Goal: the biaxial strain in the (11-20) plane that brings the Fermi velocity of CoCu3 (R-3m) to 4.216 ×10⁵ m/s, within 0.006 ×10⁵ m/s. Each run is a calculation with WC in FLEUR. These calculations start from structures relaxed earlier with PBEsol. Runs are possible only at the following settings: -4.5, -3, -1.5 and 0 %.

The first run, at 0 %, gives 4.249 ×10⁵ m/s.

The value from the first run, taken at an end of the range, was too high. The settings left to try all lie on the same side of it. Of these, -1.5 % is next, with a result of 4.220 ×10⁵ m/s. That is close enough to the target of 4.216 ×10⁵ m/s, and the search stops after two runs.